## Finding the share of P replaced by As that gives SiP (single layer) a chosen lattice parameter a

Calculations with LDA in CP2K are used to find the share of P replaced by As at which the lattice parameter a of SiP (single layer) comes to 3.619 Å, within 0.007 Å. The available runs cover 0, 33.3, 50, 83.3 and 100 % and nothing in between.

A first run at 0 % returns 3.475 Å. With the first run at an extreme setting already falling short, the search can move in one direction only. It continues with 50 % and obtains 3.545 Å. The direction was right, but the step was too short. A run at 100 %, further along, yields 3.620 Å. This lies close enough to the target to end the search.

Here are all the runs from this search, in the order they were carried out.

| share replaced (%) | a (Å) |
|---|---|
| 0 | 3.475 |
| 50 | 3.545 |
| 100 | 3.620 |